## Adjusting pressure to reach a target lattice parameter c in TiO2 (P4_2/nmc)

For TiO2 (P4_2/nmc), the question is which pressure gives a lattice parameter c of 5.097 Å, with a tolerance of 0.010 Å. The runs use LAK in VASP 6.6.1. Calculations are available only at 0, 4, 8 and 16 GPa.

A first run at 0 GPa yields 5.245 Å. So far the value is too high. It is known that pressure usually shortens the lattice parameters, and this points to 8 GPa as the next setting. The calculation there gives 5.092 Å. This meets the target of 5.097 Å within the tolerance, which ends the search. To hit exactly 5.097 Å, interpolation between the runs suggests a setting of about 7.74 GPa.